The aim here is to find the biaxial strain in the (100) plane at which NbVO4 (Cmmm) has a volume per atom of 11.23 Å³, to within 0.04 Å³. The runs were done with PBE in VASP. Bear in mind that we can only look at -2, -1, 0, +1 and +2 %, since those are the settings for which runs can be done here.

At 0 %, the starting point, the result is 11.15 Å³. The value so far is too low. Since stretching a crystal usually gives it more volume, the next setting to try is +2 %, which gives 11.52 Å³.

With the target bracketed by 0 % and +2 %, the next setting is +1 %, between them. The result is 11.34 Å³. Here the available settings are simply too coarse. The target of 11.23 Å³ falls between neighbouring settings 0 % and +1 %, and neither result is within the tolerance. Interpolating in a straight line gives about +0.4 %. The closest actual result is 11.15 Å³, for 0 %.